**Searching among crystals that contain lead for a given band gap**

Which of 11 crystals that contain lead has a band gap of 2.58 eV, give or take 0.10 eV? To answer this, we calculate the band gap of one candidate after another, using MS2 in VASP. The structures entering these calculations come from an earlier relaxation with PBEsol.

Below you find the mean atomic mass of each candidate, taken as known before the search starts.

\begin{tabular}{lr}
\hline
candidate & mean atomic mass (u) \\
\hline
Pb2SeS (R-3m) & 131.4 \\
ZrSnPb2O6 (P4/mmm) & 72.0 \\
SrHfTiPbO6 (Pmmm) & 61.7 \\
AgAuPb8 (C222) & 196.2 \\
CdPbTe2 (Imma) & 143.7 \\
CdPbO3 (R32) & 73.5 \\
ZrGePb2O6 (Amm2) & 67.4 \\
BaSn2PbO6 (Pmm2) & 67.8 \\
Ti5NiPb2B (Amm2) & 80.4 \\
TiVCu3Pb3 (P4mm) & 113.9 \\
BaTi2PbO6 (Pmm2) & 53.6 \\
\hline
\end{tabular}

Earlier results for crystals that contain lead show that those with a higher mean atomic mass mostly have a smaller band gap, and we use this to guide the choice of candidates.

The first candidate is ZrSnPb2O6, and the calculation gives 2.46 eV.

Too low. A crystal with a lower mean atomic mass should bring us closer, so we try ZrGePb2O6 with 67.4 u, which gives 2.58 eV.

With this result the search is over, because this crystal is the one being sought.